**Which of the films with (11-20) faces has the electron affinity we are after?**

In this exercise, we search 10 films with (11-20) faces for one with an electron affinity of 3.021 eV, to within 0.050 eV. Each candidate is calculated separately with HSE06 in VASP. All calculations start from structures relaxed beforehand with r2SCAN. Earlier calculations give the band gap of each candidate, listed in the table below.

```
candidate          crystal structure   film  band gap (eV)
Zn4SeS3(11-20)                  P3m1  5.7 Å            3.8
GeSn4Te4Se(11-20)                R3m  8.7 Å            1.1
BeCdHgSe3(11-20)                P3m1  8.1 Å            2.2
MgZnO2(11-20)                    R3m  8.1 Å            3.6
InCdSbS(11-20)                   R3m  6.6 Å            1.8
Al3Ga2Sb5(11-20)                 R3m  6.5 Å            0.6
Zn2BeSe2S(11-20)                P3m1  5.7 Å            3.1
CaZrNi2Sb2(11-20)                R3m  4.3 Å            1.0
SrGe2(11-20)               CdI2 type  4.1 Å            0.3
LaLuO3(11-20)                   P3m1  5.6 Å            3.6
```

Earlier results tell us something useful here: among films with (11-20) faces, the electron affinity is mostly smaller when the band gap is larger. The choice of candidates follows this trend.

Our first run is for Al3Ga2Sb5(11-20), which gives 4.601 eV. The result is above the target. We therefore pick a crystal with a larger band gap, Zn2BeSe2S(11-20) (3.1 eV), and get 3.471 eV. That is too high, so the next candidate should have a larger band gap: Zn4SeS3(11-20), with 3.8 eV. It gives 3.014 eV. That meets the target of 3.021 eV within the tolerance, so this is the crystal we wanted.